Adjustment of the volume per atom of Pb2SeS (Cm) by variation of share of S replaced by Te

At which share of S replaced by Te does Pb2SeS (Cm) attain a volume per atom of 30.24 Å³, within 0.20 Å³? The question was addressed by a series of PBE calculations in CP2K. The runs are restricted to the settings 0, 33.3, 66.7 and 100 %.

An initial calculation at 100 % resulted in 34.51 Å³. A value that was too high was obtained with the first run, which used an extreme setting. Settings on one side only are left to be tried. 33.3 % was run next and yielded 31.59 Å³. Joining the last two results by a straight line puts the target at roughly 2 %. At 0 %, the nearest available setting, the result was 30.15 Å³. The required value of 30.24 Å³ is reproduced within the tolerance. No further settings were tried.